Search over pressure for a chosen mean nearest-neighbour distance of AlCl3 (C2/m)

For AlCl3 (C2/m), the pressure giving a mean nearest-neighbour distance of 2.2990 Å, to within 0.0010 Å, was sought through a series of calculations with PBE+D3(BJ) in VASP 6.6.1. The available settings were limited to 0, 1, 2 and 4 GPa, and no runs were made at other values.

A first calculation at 1 GPa yielded 2.3205 Å.

4 GPa was tried next and gave 2.2994 Å. It had been chosen because the value was too high and because pressure usually brings the atoms closer together.

The target of 2.2990 Å was thereby met within the tolerance, and the search ended after two runs.